The aim is to find which of 14 films with (111) faces has a surface energy of 2.272 J/m² to within 0.090 J/m². Candidates are taken one at a time and calculated with r2SCAN in VASP.

The candidates and their mean nearest-neighbour distance, as known from earlier calculations, are these:

```
candidate	crystal structure	film	mean nearest-neighbour distance (Å)
Th3Na(111)	Cu3Au type	5.7 Å	3.366
Mg2Ge(111)	antifluorite	7.3 Å	2.714
Rh(111)	fcc	10.9 Å	2.661
Th3Y(111)	Cu3Au type	8.6 Å	3.494
Cs2SeBr6(111)	Fm-3m	18.5 Å	2.865
Cs2PtI6(111)	Fm-3m	13.0 Å	2.993
BaCl2(111)	fluorite	4.2 Å	3.194
Li2O(111)	antifluorite	5.3 Å	1.971
Cu3Pt(111)	Cu3Au type	8.5 Å	2.574
Ba(111)	fcc	7.1 Å	4.397
Ru(111)	fcc	10.9 Å	2.603
Ni(111)	fcc	10.2 Å	2.446
Pd(111)	fcc	17.9 Å	2.760
CoSi2(111)	fluorite	9.2 Å	2.285
```

In films with (111) faces, as earlier results show, the surface energy mostly decreases as the mean nearest-neighbour distance becomes larger. This served as our guide in the search.

For Th3Y(111), the first candidate, the calculated surface energy is 1.047 J/m². To bring the value up, we take Ru(111), which has a smaller mean nearest-neighbour distance (2.603 Å). This gives 2.493 J/m². A straight-line estimate through the latest two results gives a mean nearest-neighbour distance of about 2.739 Å. Of the candidates not yet calculated, Pd(111) lies nearest, at 2.760 Å, and yields 1.526 J/m². A linear estimate from the last two results gives a mean nearest-neighbour distance of about 2.639 Å. The closest remaining candidate is Rh(111), at 2.661 Å. It gives 2.260 J/m². Since this crystal meets the target, we stop here.